The question is which of 10 crystals of space group I-4 has an elastic constant C11 of 75.26 GPa, within 3.00 GPa. I calculate the elastic constant C11 for one candidate at a time with PET-OMat-S in UPET 0.3.1.

Known values of the mean nearest-neighbour distance, from earlier calculations, for each candidate:

```
candidate    mean nearest-neighbour distance (Å)
Si9Sn                                       2.39
MnCuAgSiTe4                                 2.63
Cu2HgSiSe4                                  2.41
Zn2SiSnP4                                   2.34
MgZnCd2S4                                   2.43
LiGe2BiP4                                   2.43
BaCaWMoO8                                   1.94
HfC5N8                                      1.40
HfGe5Pb4                                    2.73
MgCu2SnTe4                                  2.66
```

I guide the choice by a trend seen in earlier results for crystals of space group I-4: those with a larger mean nearest-neighbour distance mostly have a lower elastic constant C11.

I start with MgCu2SnTe4. Its elastic constant C11 comes out as 55.94 GPa. The value is below the target. I move to MgZnCd2S4, whose mean nearest-neighbour distance is smaller (2.43 Å), and obtain 74.13 GPa. With this crystal the target is met, and I end the search after two runs.